Biaxial strain in the (001) plane and the strain normal to the plane of AlIn6Sb3As4 (Imm2)

Calculations with SevenNet-l3i5+D3(BJ), performed in SevenNet, are used to determine the biaxial strain in the (001) plane at which AlIn6Sb3As4 (Imm2) attains a strain normal to the plane of 0.57 %, within 0.10 %. Calculations can be carried out only at the following settings: -1, -0.5, +0.5 and +1 %.

Starting at +0.5 %, the calculation gives -0.61 %. At this stage the result was too low. It is known that a crystal that is stretched in a plane usually gets thinner across it. Accordingly, the search moved to -1 %, where the calculated value was 1.20 %. A linear estimate from the last two runs places the target near -0.48 %. The closest available setting is -0.5 %, which gives 0.60 %. This result lies within the tolerance, and the search ended.